Calculations with PBEsol in the unnamed code serve to determine the biaxial strain in the (001) plane at which Ca2VN3 (C2/c) reaches a static permittivity of 17.3, within 0.1. Calculations can be carried out only at the following settings: 0, +0.75, +1.5 and +2.25 %.

The first run, at +1.5 %, gives 18.0.

A second run at +0.75 % is needed, as the value is too high and one point does not show the direction. It gives 17.6.

The last two runs, joined by a straight line, put the target near +0.19 %. 0 % is the closest available setting and gives 17.3.

This meets the target of 17.3 within the tolerance, and no further runs are needed after three runs.